Biaxial strain in the (0001) plane needed for a given minimum direct gap in Si (P6_3/mmc)

We look for the biaxial strain in the (0001) plane that brings the minimum direct gap of Si (P6_3/mmc) to 0.58 eV, within 0.03 eV, using PW91 calculations in SIESTA 5.4.2. The accessible settings are limited to 0, +1, +2 and +3 %.

First run: +1 %, giving 0.77 eV.

This is too high, and one run does not show which way to go. A second run at 0 % gives 0.95 eV.

By a straight line through the last two points, the target lies at about +2.1 %. +2 % is nearest and gives 0.60 eV.

That is within the tolerance. The search stops here, after three runs.